Picking a crystal by its formation energy from crystals that contain cobalt

Which of these 9 crystals that contain cobalt has a formation energy of 0.04 eV/atom, within 0.01 eV/atom? We calculate the formation energy for one candidate at a time, using PBEsol in GPAW 26.7.0. Before we start, the table shows the known mean atomic mass of every candidate.

| candidate | mean atomic mass (u) |
|---|---|
| FeCo2Ni3 (C2/m) | 58.3 |
| Hf2Co (antifluorite) | 138.6 |
| FeCo2Pt (P2/m) | 92.2 |
| CoCuSbAs (P3m1) | 79.8 |
| Co4AgPdSn2 (R3m) | 85.9 |
| Co3Si2SeS (R3m) | 49.1 |
| CoW15 (Pm-3m) | 176.0 |
| CoRu7 (Amm2) | 95.8 |
| Sr3Fe2CoO6 (P4/mmm) | 44.1 |

Here is a helpful pattern from earlier results: among crystals that contain cobalt, the mean atomic mass and the formation energy mostly rise together. So we let the mean atomic mass guide our choice. We begin with FeCo2Pt, and the result is -0.03 eV/atom. To bring the value up, we go to a crystal with a higher mean atomic mass: CoRu7, at 95.8 u. This gives 0.04 eV/atom. This crystal matches the target of 0.04 eV/atom, so we are done after two runs.